Finding the share of Se replaced by S at which TaCu3Se4 (P-43m) reaches a target static permittivity

We want a static permittivity of 7.10 for TaCu3Se4 (P-43m), within 0.05. The setting to change is the share of Se replaced by S. All runs are PBEsol calculations in VASP 6.6.1. We can only run the calculation at 0, 25, 50, 75 and 100 %. No other settings are available.

The first setting is 100 %. It gives 6.65. We started at an extreme setting. The value there is too low. This leaves settings on one side only. Next comes 50 %, with a result of 7.19.

The runs at 50 % and 100 % bracket the target. The next run is at 75 %, in between. The result is 6.93. No setting meets the target. The target of 7.10 lies between the results for 50 % and 75 %, which are neighbours. Neither result is within the tolerance. The closest is 50 %, with 7.19. A straight line between the two results reaches 7.10 at about 59 %.